Finding the pressure that gives Al4CuRh (P4/mmm) the wanted volume per atom

Problem: at which pressure does the volume per atom of Al4CuRh (P4/mmm) reach 16.3 Å³, to within 0.1 Å³? We answer this with PET-OMat-S calculations in UPET. Keep in mind that calculations are available only at 0, 2.5, 5 and 10 GPa, so the answer has to be one of these settings.

At 5 GPa, the first calculation yields 16.0 Å³. So far the result is too low. Recall that pressure lowers the volume per atom. Following that, we try 0 GPa next and obtain 16.7 Å³. Fitting a straight line to the last two results suggests 2.9 GPa. Rounding to the nearest available setting, we run 2.5 GPa and get 16.3 Å³. That is within the tolerance, which ends the search after three runs.